Calculations with PBE in the unnamed code are used to determine the share of Gd replaced by In at which the mean nearest-neighbour distance of GdScO3 (P-3m1) equals 2.224 Å, within a tolerance of 0.004 Å. Calculations can be carried out only at the following settings: 0, 25, 50, 75 and 100 %.

A first calculation is made at 50 %. The result is 2.187 Å. The value is below the target, and one run alone does not indicate the direction of change. A second run at 100 % gives 2.142 Å. A linear estimate from the last two runs places the target near 9 %. We therefore run at 0 %, the closest setting available, and obtain 2.225 Å. This result lies within the tolerance of the target, and the search ends here.